Picking out one of the crystals with the cubic perovskite structure by its density

The question is which of 12 crystals with the cubic perovskite structure reaches a density of 6.69 g/cm³, give or take 0.10 g/cm³. Each candidate gets its own PBEsol+D3 calculation in GPAW.

Here's the mean atomic mass of each candidate, which we already know:

```
candidate  mean atomic mass (u)
LaGaO3                    51.33
CeGaO3                    51.57
CsCdCl3                   70.33
BaSnO3                    60.81
CsZnCl3                   60.93
PbGeO3                    65.57
CsPbF3                    79.42
LaAlO3                    42.78
LaInO3                    60.35
CsGeBr3                   89.05
CsPbI3                   144.16
CsCdBr3                   97.01
```

Here's a helpful pattern: among crystals with the cubic perovskite structure, the mean atomic mass and the density tend to move in opposite directions. A higher mean atomic mass mostly means a lower density.

We begin with CsPbI3 and get a density of 5.03 g/cm³. Since the result is below the target, we pick CsCdBr3 with its lower mean atomic mass of 97.01 u. That gives 4.97 g/cm³. So CsCdBr3 took us further from the target, even though mean atomic mass said otherwise. Mean atomic mass is only a rough guide, and the search continues. Since the result is below the target, we pick CsCdCl3 with its lower mean atomic mass of 70.33 u. That gives 4.20 g/cm³. So CsCdCl3 took us further from the target, even though mean atomic mass said otherwise. Mean atomic mass is only a rough guide, and the search continues. Since the result is below the target, we pick LaAlO3 with its lower mean atomic mass of 42.78 u. That gives 6.66 g/cm³. That matches the target of 6.69 g/cm³ within the tolerance, so this crystal is the one we wanted.